Crystals of space group Aem2: search by formation energy

The task is to find, among 13 crystals of space group Aem2, one with a formation energy within 0.030 eV/atom of -2.821 eV/atom. Each candidate requires a separate PBEsol calculation in GPAW.

The volume per atom of each candidate is known from earlier calculations and is listed below.

```
candidate     volume per atom (Å³)
TiZnCu2Te4                   26.67
AlIn3AsP3                    24.58
ZnCu2GeSe4                   21.53
CdCu2SnTeSe3                 25.31
ZnCu2SiTe4                   26.11
CaZrTiPbO6                   13.08
In2CdS4                      25.06
LiGaTeS                      24.57
CdGeAs2                      25.15
ZnGa2Se4                     23.63
CuAg2AsS4                    20.46
LiGa2CuS4                    19.32
GaInHgTe4                    32.52
```

The choice is guided by earlier results for crystals of space group Aem2, in which a larger volume per atom was mostly accompanied by a higher formation energy.

The first run, on GaInHgTe4, yields -0.259 eV/atom. Too high. Next: LiGa2CuS4, with a smaller volume per atom (19.32 Å³). Result: -0.778 eV/atom. Since the value lies above the target, CaZrTiPbO6 is chosen for its smaller volume per atom of 13.08 Å³. It yields -2.834 eV/atom. This is the crystal sought. The search is complete after three runs.